Target: an in-plane stress of 2.73 GPa for MoS2 (R3m), within 0.30 GPa. Variable: biaxial strain in the (0001) plane. Method: PBE+D3(BJ) in GPAW. Runs can be made only at -1, -0.5, +0.5 and +1 %. Settings in between cannot be run.

Start at -1 %. Result: -2.91 GPa. Because more stretching needs more tensile stress and the current value is too low, the next setting to try is +0.5 %. This yields 1.38 GPa.

By a linear estimate the target lies near +0.97 %. The nearest setting available is +1 %. Result: 2.72 GPa. The target was 2.73 GPa. This result is within the tolerance, so the search ends.